The search varies the strain along [11-20] under uniaxial stress until the uniaxial stress of HfSe2 (CdI2 type) matches 0.715 GPa within 0.200 GPa, using PET-MAD-S 1.6+D3(BJ) in UPET. Only the settings -1.6, -0.8, +0.8 and +1.6 % are available for this search.

The search begins at +1.6 %, which yields 1.664 GPa.

The value so far is too high. Since more stretching needs more tensile stress, the search moves to -0.8 %, which gives -0.923 GPa.

By a linear estimate from the last two runs, the target lies at about +0.72 %. At the nearest setting, +0.8 %, the result is 0.839 GPa.

With this result inside the tolerance, the search concludes after three runs.